There are 11 crystals that contain bromine to choose from. The aim is a band gap of 6.413 eV, within 0.300 eV. Candidates are calculated one after the other with LAK in VASP 6.6.1. The structures used here come from an earlier relaxation with r2SCAN.

The table gives the mean atomic mass of each candidate. These values are known in advance.

| candidate | structure | mean atomic mass (u) |
|---|---|---|
| Li2BrCl | Fd-3m | 32 |
| K2BrCl | P4/mmm | 48 |
| Cs2TaBr6 | Fm-3m | 103 |
| Sr2Br2O | Cmmm | 70 |
| Cs2BaSnBr2Cl4 | I4/mmm | 82 |
| Rb2AgSbBr6 | Fm-3m | 88 |
| K2PbBrF6 | Fm-3m | 48 |
| PbHBrO | Pnma | 76 |
| In6Br5Cl | C2/m | 94 |
| K2WBr3Cl3 | Fmm2 | 68 |
| Li2BrCl | R-3m | 32 |

Earlier results suggest a rule that holds for crystals that contain bromine. Where the mean atomic mass is higher, the band gap is mostly smaller. We follow this rule in choosing candidates.

First, K2BrCl is calculated. Its band gap is 5.233 eV.

Too low. We move to a lower mean atomic mass and select Li2BrCl (Fd-3m), with 32 u. There the value is 6.353 eV.

The result matches the target of 6.413 eV. This crystal is the one sought.